At which thickness of a film with (001) faces does the band gap of AgCl (rock salt) come to 1.49 eV, within 0.02 eV? This is answered with calculations using r2SCAN in VASP. At settings other than 5.5, 11.1, 16.6 and 22.2 Å, no runs could be done.

We start at 11.1 Å, which gives 1.62 eV.

This is too high, and one run does not show which way to go, so a second run is made at 16.6 Å. It gives 1.52 eV.

This moved toward the target without reaching it, so we go further to 22.2 Å, which gives 1.48 eV.

The difference from the target is within the tolerance, and the search was complete after three runs.

The table below lists all runs described above, in the order in which they were made.

\begin{tabular}{lr}
\hline
thickness (Å) & band gap (eV) \\
\hline
11.1 & 1.62 \\
16.6 & 1.52 \\
22.2 & 1.48 \\
\hline
\end{tabular}